Tuning the density of LaScNb2O8 (I-4) by strain along [001] under uniaxial stress

Find the strain along [001] under uniaxial stress at which LaScNb2O8 (I-4) has a density of 5.310 g/cm³, within 0.008 g/cm³. The runs use MACE-MPA-0 in MACE. Only the settings -3, -1.5, 0, +1.5 and +3 % can be used for runs.

We begin at -3 % and obtain 5.388 g/cm³. The value is too high. We know that stretching a crystal usually lowers its density, so 0 % is the setting to try, and it yields 5.306 g/cm³.

Close enough to 5.310 g/cm³, within the tolerance. Done. To hit 5.310 g/cm³ exactly, interpolation between the runs suggests about -0.15 %.